Dependence of the volume per atom of Ti3AlN (Pm-3m) on pressure

The pressure at which Ti3AlN (Pm-3m) attains a volume per atom of 13.953 Å³, within 0.020 Å³, is sought through calculations with PBEsol+U in Quantum ESPRESSO. Values exist only at 0, 1.5, 3 and 6 GPa, with no intermediate settings.

The search starts at 0 GPa, with 14.075 Å³. It is known that pressure lowers the volume per atom. As the value obtained so far is too high, 3 GPa is chosen next and yields 13.822 Å³. A linear estimate places the target at about 1.4 GPa. The run at the nearest setting, 1.5 GPa, yields 13.945 Å³. As this lies within the tolerance, no further runs are needed. The search took three runs.